The task was to find a crystal with an electron affinity of 3.856 eV, within 0.070 eV, among 11 single layers that contain sulfur. Calculations used r2SCAN+rVV10 in VASP 6.6.1, one crystal after another. Before these calculations, the structures were relaxed with r2SCAN+D3(BJ). Earlier work had computed the band gap for all candidates. The values follow.

```
candidate,band gap (eV)
WMoS4,1.85
W2SeS3,1.90
Hf2Sn2Se5S3,1.21
WMo3S8,1.81
HfSnS4,0.70
ZrHfS4,1.54
ZrHfSe3S,0.86
Zr2HfSnS8,1.29
Zr3Se2S4,1.25
MoS2,1.78
LuBiS2O,0.98
```

Among single layers that contain sulfur, a larger band gap had mostly gone with a smaller electron affinity in earlier results. We used this to choose.

1. A first calculation on WMo3S8 gave an electron affinity of 4.287 eV.
2. This was too high. We picked W2SeS3, with a larger band gap of 1.90 eV. The result was 3.847 eV.

This was the crystal we were looking for. The search stopped.